**Screening sheets that contain calcium for a prescribed ionisation energy**

Among 9 sheets that contain calcium, we look for one with an ionisation energy of 3.931 eV within 0.200 eV. The ionisation energy is calculated for one candidate at a time with PBE in VASP. For each candidate, the band gap has been calculated before. These values are summarised in the table that follows.

```
candidate  band gap (eV)
CaCdCl4              4.0
CaO                  2.5
CaH2O2               3.7
CaSnO2               1.9
CaMgH4O4             3.4
CaHgH4O4             1.8
CaCdH4O4             2.8
CaZnH4O4             2.8
CaMgCl4              5.5
```

Among sheets that contain calcium, a larger band gap mostly goes with a higher ionisation energy. This is known from earlier results. We use it to choose the next candidate.

1. Starting with CaCdH4O4, the result is 4.587 eV.
2. Since the value is too high, CaO is taken next for its smaller band gap of 2.5 eV. The result is 3.803 eV.

This crystal is the one that was sought. Its value matches the target of 3.931 eV within the tolerance.